**Progress on matching a set longitudinal speed of sound among crystals of space group R3**

The question for this part of the work was which of 8 crystals of space group R3 reaches a longitudinal speed of sound of 5.5 km/s, within 0.1 km/s. We answered it with PBEsol calculations in the unnamed plane-wave code, one candidate after another.

The following table lists the candidates together with their mean atomic mass, known in advance.

```
candidate      mean atomic mass (u)
TaWMoP3                       92.28
Zr3Si3N8                      33.57
CaMgSn2O6                     39.78
SrCa2Ga3Ge3H3                 49.82
Hg6Se5S                      135.87
TaWMoN3                       83.79
Y3AlO6                        38.97
Ga7As6P                       69.18
```

For crystals of space group R3, previous results indicate that the longitudinal speed of sound tends to be lower where the mean atomic mass is higher, and the choice of the next candidate followed this trend. The search opened with Y3AlO6, which gave 6.9 km/s. With the value above the target, we moved to TaWMoN3, whose mean atomic mass of 83.79 u is higher, and found 6.9 km/s. This is too high, so we turned next to a crystal with a higher mean atomic mass, namely Hg6Se5S, whose mean atomic mass is 135.87 u. It gave 3.0 km/s. From a linear estimate based on the last two results we expected the target near a mean atomic mass of 102.49 u, so we took TaWMoP3, the closest remaining candidate at 92.28 u, and obtained 6.3 km/s. Taken together, the results so far and the rule that guided the search place the wanted crystal at a mean atomic mass between 92.28 u and 135.87 u, yet none of the untried candidates falls in that range, so the search ends here without a match. The closest result was that of TaWMoP3, at 6.3 km/s.